A crystal with a chosen heat capacity at 300 K from among crystals of space group R3m

Using VASP with PBEsol, we calculate the heat capacity at 300 K of 12 crystals of space group R3m, one at a time, until one reaches 20.49 J/(K·mol of atoms) within 0.20 J/(K·mol of atoms).

The candidates and their known mean atomic mass are as follows.

| candidate | mean atomic mass (u) |
|---|---|
| GaInAsP | 72.6 |
| InBPN | 42.7 |
| RbBrO3 | 42.7 |
| GePbTeSe | 121.6 |
| ZrNbC | 65.4 |
| AlBSbN | 43.4 |
| InBSbN | 65.3 |
| HgZnTe2 | 130.3 |
| GaAlAs2 | 61.6 |
| In2SbAs | 106.6 |
| GaInN2 | 53.1 |
| HgCdTe2 | 142.1 |

Since earlier results for crystals of space group R3m mostly pair a higher mean atomic mass with a higher heat capacity at 300 K, we choose candidates accordingly. The first candidate is HgZnTe2, with a heat capacity at 300 K of 24.44 J/(K·mol of atoms). The value is above the target. The next candidate should have a lower mean atomic mass. ZrNbC has 65.4 u, and it gives 20.54 J/(K·mol of atoms). This crystal fits the search, and no further candidates need to be checked.